### Selecting from crystals that contain calcium by density

This section searches 14 crystals that contain calcium for one with a density of 7.6 g/cm³, within 0.2 g/cm³, calculating one candidate at a time with PBEsol in VASP 6.6.1. The mean atomic mass, already known, is listed for each candidate below.

<table>
<tr><th>candidate</th><th>structure</th><th>mean atomic mass (u)</th></tr>
<tr><td>CaMoSe4</td><td>I4_1/a</td><td>75.32</td></tr>
<tr><td>CaLi2PbO4</td><td>I-42m</td><td>40.64</td></tr>
<tr><td>CaMgCl4</td><td>P4/mmm</td><td>34.36</td></tr>
<tr><td>CaGa2Te4</td><td>Cccm</td><td>98.56</td></tr>
<tr><td>CaCdAsBr</td><td>P-6m2</td><td>76.83</td></tr>
<tr><td>SrCaO2</td><td>Pnma</td><td>39.92</td></tr>
<tr><td>CaHfO3</td><td>cubic perovskite</td><td>53.31</td></tr>
<tr><td>CaSnB2O6</td><td>R-3</td><td>27.64</td></tr>
<tr><td>Ca5S4O</td><td>I4/mmm</td><td>34.46</td></tr>
<tr><td>CaLaSn5Pb</td><td>Pmmm</td><td>122.47</td></tr>
<tr><td>Ca3BN3</td><td>P4/mmm</td><td>24.72</td></tr>
<tr><td>Ca4Bi2O</td><td>I4/mmm</td><td>84.90</td></tr>
<tr><td>Ca2Hf2SiCl5</td><td>Immm</td><td>64.25</td></tr>
<tr><td>CaLi9Co2</td><td>P6/mmm</td><td>18.37</td></tr>
</table>

For crystals that contain calcium, earlier results point to a trend: a higher mean atomic mass mostly comes with a higher density. The choice of candidates follows it.

1. The search begins with SrCaO2, which gives 4.3 g/cm³.
2. With the value below the target, CaGa2Te4 is tried next for its higher mean atomic mass of 98.56 u. The result is 5.4 g/cm³.
3. Too low. Moving to a higher mean atomic mass, the next choice is CaLaSn5Pb (122.47 u), which yields 7.6 g/cm³.

With this crystal found, the search is complete after three runs.